### Strain along [100] under uniaxial stress needed to reach a target band gap in SiGe3 (C2/m)

The task is to find the strain along [100] under uniaxial stress at which SiGe3 (C2/m) has a band gap of 0.646 eV, to within 0.005 eV. The calculations use r2SCAN in GPAW 26.7.0. The data set covers the settings 0, +0.5, +1 and +1.5 % and no others.

Run one is made at +1 %. It gives 0.611 eV.

The value is below the target. One run alone does not show the direction, so we try +1.5 % next and obtain 0.566 eV.

Drawing a straight line through the last two points gives about +0.61 % for the target. The nearest setting we can use is +0.5 %. It gives 0.646 eV.

Since this lies within the tolerance, the search is finished.

For reference, the runs described in this section are listed below in the order they were performed.

| strain (%) | band gap (eV) |
|---|---|
| 1 | 0.611 |
| 1.5 | 0.566 |
| 0.5 | 0.646 |